In this protocol the density of states near the Fermi level of 8 crystals that contain oxygen is calculated one crystal after the other with rSCAN in GPAW until one of them reaches 0.97 states/eV per atom within 0.03 states/eV per atom. As a preliminary step, the crystal structures had been relaxed with r2SCAN, and these structures were then used unchanged. The candidates are listed below together with their mean atomic mass, which is known beforehand.

```json
[
  {"candidate": "LaNiO3", "structure": "R-3c", "mean atomic mass (u)": 49.1},
  {"candidate": "ZrTaPb2O6", "structure": "P4/mmm", "mean atomic mass (u)": 78.3},
  {"candidate": "LiO", "structure": "rock salt", "mean atomic mass (u)": 11.5},
  {"candidate": "PtO2", "structure": "rutile", "mean atomic mass (u)": 75.7},
  {"candidate": "LaVO3", "structure": "R-3c", "mean atomic mass (u)": 47.6},
  {"candidate": "Na2SnPbO4", "structure": "P-6m2", "mean atomic mass (u)": 54.5},
  {"candidate": "KSnO3", "structure": "P4mm", "mean atomic mass (u)": 41.2},
  {"candidate": "CdO", "structure": "CsCl type", "mean atomic mass (u)": 64.2}
]
```

Earlier results for crystals that contain oxygen show that those with a higher mean atomic mass mostly have a lower density of states near the Fermi level, and this guides the choice of the next candidate. The calculation for LiO, the first candidate, yields 1.22 states/eV per atom. The result is above the target, so we continue with KSnO3, a candidate with a higher mean atomic mass (41.2 u), and obtain 0.97 states/eV per atom. That agrees with the target of 0.97 states/eV per atom closely enough, so this is the crystal in question, and the search stops.